The aim of this numerical experiment is to find the strain along [0001] under uniaxial stress at which the birefringence of Li2TaNbO6 (R-3) reaches 0.1111, within 0.0030, using PBEsol calculations in VASP. The setup permits computations at -3.6, -2.4, -1.2 and 0 %, and no further settings are included in the series.

At -3.6 %, the starting point of the search, the result is 0.0514. The extreme setting used in the first run produced a value that was too low, which leaves only one side of the range open. The run with -1.2 % follows and gives 0.0912.

The linear estimate from the last two runs places the target at roughly 0.0 %, so the next run is made at 0 %, the nearest setting available. It gives 0.1109. That is close enough to the target, so the search stops at this point, having taken three runs.

For reference, all runs are summarized below in the order in which they were made.

| strain (%) | birefringence, extraordinary less ordinary index |
|---|---|
| -3.6 | 0.0514 |
| -1.2 | 0.0912 |
| 0 | 0.1109 |